The study searches 11 films that contain tungsten for one with a surface energy of 3.88 J/m², within 0.10 J/m². We compute the surface energy for one candidate after another, using r2SCAN in VASP. Previous calculations supply the mean nearest-neighbour distance for each candidate, listed here.

```
candidate    crystal structure    film  mean nearest-neighbour distance (Å)
WN(11-20)              WC type   7.1 Å                                 2.14
TiWO4(100)              Pmn2_1   5.7 Å                                 1.85
VWSi4(010)                Cmmm  11.7 Å                                 2.51
W5Mo(100)                 C2/m  18.9 Å                                 2.70
BaWO4(001)              I4_1/a   6.3 Å                                 1.94
WGe2(100)               I4/mmm   5.0 Å                                 2.54
AgW2(001)                 Fmmm   6.9 Å                                 2.71
Ir3W(0001)            P6_3/mmc   8.8 Å                                 2.64
WMo2(100)                 Fmmm   4.7 Å                                 2.58
NbWGe4(100)               C2/m  12.5 Å                                 2.68
IrW(001)                  Pmma  14.4 Å                                 2.71
```

The search draws on earlier results for films that contain tungsten, in which the surface energy is mostly higher where the mean nearest-neighbour distance is larger. For AgW2(001), the first candidate, we obtain a surface energy of 4.03 J/m². The result exceeds the target. We therefore pick W5Mo(100), whose mean nearest-neighbour distance is smaller at 2.70 Å, and obtain 4.35 J/m². With W5Mo(100), the value moves away from the target despite the rule of thumb. The mean nearest-neighbour distance is thus not the only factor, and we go on. Since the value lies above the target, we choose a smaller mean nearest-neighbour distance and calculate WMo2(100) (2.58 Å), which gives 3.88 J/m². This crystal meets 3.88 J/m², and the search concludes.